The question here is which pressure brings the volume per atom of Nb3WO8 (Cmmm) to 11.461 Å³, within 0.030 Å³. We answer it with PET-MAD-S 1.6 calculations in UPET. Only 0, 3, 6, 9 and 12 GPa are available as settings for the runs.

To begin with, a run at 0 GPa gives 11.595 Å³. Physics gives a clear hint here, since pressure lowers the volume per atom. As the value so far is too high, the next step is 3 GPa, which yields 11.454 Å³.

That is close enough, and the search ends. Between the runs, an interpolation puts the exact value of 11.461 Å³ at about 2.85 GPa.